The aim of this search is to find the biaxial strain in the (010) plane at which the volume per atom of TiVN2 (Pmm2) reaches 9.23 Å³, within 0.03 Å³. Each setting is checked by a calculation with PBEsol in SIESTA. Runs are possible only at the following settings: -1, 0, +1 and +2 %.

The initial run is made at 0 % and returns 9.01 Å³. The latest result is too low. The next setting is taken from the side indicated by the fact that stretching a crystal usually gives it more volume, so the search proceeds to +1 %, where the value is 9.14 Å³. A straight line through the last two runs reaches the target at about +1.7 %. The nearest available setting is +2 %, which gives 9.28 Å³. Because the results for the neighbouring settings +1 % and +2 % bracket the target of 9.23 Å³ without either lying within the tolerance, no setting is selected. The nearer one is +2 %, which gives 9.28 Å³. A straight line through both results meets the target at approximately +1.6 %.